Among 10 crystals that contain aluminium, we seek one whose Debye temperature is 545.6 K within 10.0 K, calculating candidates one by one with PET-OMat-S in UPET. For each candidate, the mean atomic mass is available beforehand, as shown below.

```
candidate            mean atomic mass (u)
AlGa2AuP4 (Pm)                         61
LaPrAl2Si2 (Imm2)                      65
CaAl2 (cubic Laves)                    31
Sc4AlRu3 (Im-3m)                       64
Al5Sb4P (R3m)                          65
AlIn3SbAsP2 (Pmm2)                     79
AlGaAg2Te4 (Pc)                       103
AlGa2AsN2 (Pm)                         45
Sc4Al3Ru (Im-3m)                       45
AlP (wurtzite)                         29
```

Among crystals that contain aluminium, a higher mean atomic mass has generally gone together with a lower Debye temperature in earlier results. The search makes use of this.

The calculation for AlIn3SbAsP2, the first candidate, yields 270.0 K.

To raise the result, a candidate with a lower mean atomic mass is needed, and AlP (29 u) is calculated next, giving 539.2 K.

This is the crystal that was looked for, and no further candidates need be examined.